## Which biaxial strain in the (0001) plane yields the wanted density for Sn2TeSeS2 (P3m1)

At what biaxial strain in the (0001) plane does Sn2TeSeS2 (P3m1) have a density of 5.771 g/cm³, within 0.009 g/cm³? LDA runs in CP2K 2026.2 are used to find out. Runs are possible only at -0.75, 0, +0.75 and +1.5 %.

The first run, at 0 %, gives 5.750 g/cm³.

Because stretching a crystal usually lowers its density, a value that is too low calls for a move toward -0.75 %. There the result is 5.794 g/cm³. The search ends without a match. Between the neighbouring settings -0.75 % and 0 % the target of 5.771 g/cm³ is crossed, yet both results miss the tolerance. 0 % comes closest, at 5.750 g/cm³. Linear interpolation puts the target near -0.36 %.